This search concerned the biaxial strain in the (001) plane needed for SrNbO3 (cubic perovskite) to reach a mean nearest-neighbour distance of 2.214 Å, within 0.001 Å. The mean nearest-neighbour distance was calculated with MACE-MPA-0, using MACE. The calculations were restricted to the settings -1, 0, +1 and +2 %, and no other values were accessible.

At +2 %, the first run gave 2.220 Å.

The value so far was too high. Since stretching a crystal usually moves its atoms apart, the next run used +1 %, which gave 2.214 Å.

Since this fell within the tolerance, the search stopped after two runs.